To see at which share of Ga replaced by Ge Al2Ga4P5N (C2) attains a distance to the site's neighbours of 2.315 Å, within 0.002 Å, we run a sequence of calculations with PBEsol in the unnamed code. The calculations are limited to a fixed set of settings, namely 0, 8.33, 12.5 and 25 %, and no values in between are available.

We begin at 12.5 % and obtain 2.291 Å. The value is below the target. With a single point the direction is not yet known, so a second run follows at 8.33 %. It gives 2.279 Å. Treating the last two runs as lying on a straight line, the target falls at about 20.8 %. At 25 %, the nearest available setting, we find 2.314 Å. This is within the tolerance, and the search is complete after three runs.

For reference, all of these runs are collected here in the order they were carried out.

```
share replaced (%)  mean distance to neighbours (Å)
12.5                                          2.291
8.33                                          2.279
25                                            2.314
```